### Screening crystals of three elements by Young's modulus

To find which of 10 crystals of three elements reaches a Young's modulus of 95.1 GPa (within 20.0 GPa), I ran AM05 in VASP on one candidate after another. The table below lists the volume per atom of every candidate, as known from earlier calculations.

```
candidate,structure,volume per atom (Å³)
TaVC2,P4/mmm,9.971
Zn2SO,P-4m2,15.284
SrMgTe2,P4/mmm,31.993
Mg2SeS,P-4m2,24.513
AlAgTe2,P3m1,26.251
Zn3Te2Se,P3m1,26.331
FeRu2Pb,Heusler,15.033
HfTaC2,P4/mmm,11.453
InAlN2,P-4m2,12.773
Be4Se3O,P-43m,13.983
```

Earlier results for crystals of three elements suggest that the Young's modulus is mostly lower when the volume per atom is larger. That guided my choice. For AlAgTe2, my first candidate, the Young's modulus is 47.4 GPa. To bring the value up, Zn2SO is chosen for its smaller volume per atom (15.284 Å³). Result: 97.0 GPa. This crystal is the one I was searching for.